For TiTaRu2 (Heusler), the maximum zone-centre phonon frequency without LO shift is to be brought to 220.9 cm⁻¹ within 1.0 cm⁻¹ by choosing the pressure. Runs use revPBE in SIESTA. Runs are possible only at 0, 3, 6 and 12 GPa.

At 0 GPa, the first calculation gives 213.9 cm⁻¹.

The first run used the setting at one end of the range, and its value was too low. Only settings on one side remain, so 6 GPa is next. It gives 227.6 cm⁻¹.

Drawing a straight line through the last two results puts the target near 3.1 GPa. At 3 GPa, the nearest available, the value is 220.7 cm⁻¹.

That is within the tolerance, so the search ends here.